Which of 12 crystals of space group P-6m2 has a formation energy of -0.984 eV/atom, within 0.100 eV/atom? We calculate the formation energy one candidate at a time with vdW-DF-C09 in SIESTA. For each candidate, the mean atomic mass is known in advance:

```
candidate   mean atomic mass (u)
TiMoN2                     42.96
AlGaIn2Se6                 80.02
BN                         12.41
TaWO4                      71.46
In3Ni8Bi                   85.25
IrWO4                      73.34
VWTe2Se2                  107.99
YZrHf2                    134.28
LaScO3                     46.37
MgGa2SiO6                  28.78
MgIn2SiO6                  37.80
Zn7Ag                      70.69
```

We choose candidates with one rule in mind: in earlier results for crystals of space group P-6m2, those with a higher mean atomic mass mostly had a higher formation energy.

First up is TaWO4, which gives -2.355 eV/atom.

Because the result is too low, VWTe2Se2 is calculated next. Its mean atomic mass of 107.99 u is higher, and it yields -0.388 eV/atom.

A linear estimate based on the last two results gives a mean atomic mass of about 96.92 u. The closest remaining candidate, In3Ni8Bi with 85.25 u, gives 0.071 eV/atom.

Contrary to the rule of thumb, In3Ni8Bi takes us further from the target. The mean atomic mass is clearly not the only factor, and we continue. To bring the result down, a crystal with a lower mean atomic mass is chosen, namely IrWO4 at 73.34 u, and it yields -1.035 eV/atom.

This is the crystal we were looking for, so the search ends here.